Longitudinal speed of sound across crystals that contain lead: looking for a match

Goal: among 11 crystals that contain lead, one with a longitudinal speed of sound of 3.39 km/s, within 0.07 km/s. I run PET-OMat-S in UPET 0.3.1 on the candidates one after the other. Earlier calculations give the following volumes per atom for the candidates:

| candidate | volume per atom (Å³) |
|---|---|
| WMoPb2O8 (I-4) | 15.6 |
| Ta6GaPb (Pm-3) | 18.5 |
| Si5Pb (P-1) | 23.2 |
| ZnPb2Te2Se (I4/mmm) | 31.9 |
| SrMnPb2 (I4/mmm) | 30.9 |
| CdPb2Te2Se (I4/mmm) | 32.4 |
| RbPbBr3 (cubic perovskite) | 42.8 |
| Sn2Pb2TeSe2S (Pmmm) | 29.6 |
| CoSnPb (Ima2) | 20.0 |
| PbO2 (Pbcn) | 14.4 |
| Zn3GaNi3Pb (Amm2) | 14.6 |

For crystals that contain lead, earlier results suggest that when the volume per atom is larger, the longitudinal speed of sound is mostly lower. That guides my next pick.

1. The first candidate is Si5Pb, and its longitudinal speed of sound comes out as 5.41 km/s.
2. Too high. I moved to CdPb2Te2Se, whose volume per atom is larger (32.4 Å³), and got 2.85 km/s.
3. A straight line through the last two results puts the target at a volume per atom of about 30.5 Å³. Among those left, SrMnPb2 comes nearest (30.9 Å³), and it gives 2.44 km/s.
4. The result for SrMnPb2 moved away from the target, against the rule of thumb, so the volume per atom is not all that counts. To bring the value up I chose Sn2Pb2TeSe2S, whose volume per atom of 29.6 Å³ is smaller. Its result is 3.33 km/s.

This is within tolerance, so the search ends here after four runs.